# Determination of the pressure required for a target volume per atom in PbClF (P4/nmm)

The pressure at which the volume per atom of PbClF (P4/nmm) reaches 18.23 Å³, within 0.08 Å³, was determined from PET-OMAD-S calculations performed with UPET. No runs are possible at settings other than 0, 2, 4 and 6 GPa.

At 0 GPa, a value of 19.86 Å³ was obtained.

The value obtained so far was too high. Since pressure lowers the volume per atom, the search moved to 2 GPa, which gave 19.20 Å³.

From a straight line through the two most recent points, the target is expected at about 4.9 GPa. The run at 4 GPa, the nearest available setting, yielded 18.65 Å³.

A linear estimate based on the last two results places the target near 5.5 GPa. The closest available setting is 6 GPa, at which 18.19 Å³ was obtained.

Agreement within the tolerance was thereby reached after four runs, and the search was ended.